To find a crystal with a maximum zone-centre phonon frequency without LO shift of 294 cm⁻¹, within 4 cm⁻¹, among 9 crystals that contain selenium, the candidates are calculated successively with SevenNet-l3i5+D3(BJ) in SevenNet 0.13.0. Previous calculations supply the following values of the volume per atom for the candidates.

| candidate | structure | volume per atom (Å³) |
|---|---|---|
| GaIn5Se5S | P3m1 | 28.277 |
| Na3AsSe3 | R3c | 23.877 |
| Hf4SeS7 | P3m1 | 22.017 |
| GaIn3Se3S | Cm | 27.743 |
| Sn4Se5S3 | Cm | 24.863 |
| Ba2HfTiSe6 | Fm-3m | 26.710 |
| Ga4TeSeS2 | P3m1 | 24.819 |
| Sb2Te2Se | R-3m | 29.602 |
| ZrHfSe3S | Pm | 23.975 |

For crystals that contain selenium, earlier results suggest that a larger volume per atom usually accompanies a lower maximum zone-centre phonon frequency without LO shift, and the candidates are chosen with this in mind.

Hf4SeS7 is calculated first and gives 353 cm⁻¹. The result lies above the target. A candidate with a larger volume per atom is therefore selected, namely Sn4Se5S3, at 24.863 Å³, and its calculation yields 286 cm⁻¹. A linear estimate from the last two results suggests a volume per atom of roughly 24.523 Å³. Among the candidates left, Ga4TeSeS2 (24.819 Å³) is nearest, and its calculation yields 296 cm⁻¹. Accordingly, this is the crystal that was looked for, and no further candidates need be examined.